To find which of 10 crystals of three elements reaches a band gap of 2.29 eV (within 0.07 eV), I calculated candidates one after the other using LDA in SIESTA. All structures had been relaxed beforehand with PBE. Here are the known values of the mean atomic mass for all the candidates.

| candidate | structure | mean atomic mass (u) |
|---|---|---|
| GaAlAs2 | Cm | 61.6 |
| Fe3Se2S | P-6m2 | 59.6 |
| FeNiO2 | P4/mmm | 36.6 |
| Sc2AlN3 | P-3m1 | 26.5 |
| ZrIr3B2 | P6/mmm | 114.9 |
| Ni3Cu2Sn2 | C2/m | 77.2 |
| NaCrS2 | R-3m | 34.8 |
| Si2GeN4 | R3m | 26.4 |
| ZnGeN2 | P2_1/c | 41.5 |
| SnSiO4 | Cmmm | 35.1 |

For crystals of three elements, previous results suggest that the mean atomic mass and the band gap mostly move in opposite directions. Candidates with a higher mean atomic mass should therefore have a smaller band gap, and I chose on that basis.

The first candidate was ZnGeN2, and its band gap came out as 1.66 eV.

To bring the value up, I chose Si2GeN4, with a lower mean atomic mass of 26.4 u, and it gave 2.34 eV.

That matches the target of 2.29 eV, so the search among the crystals ended here after two runs.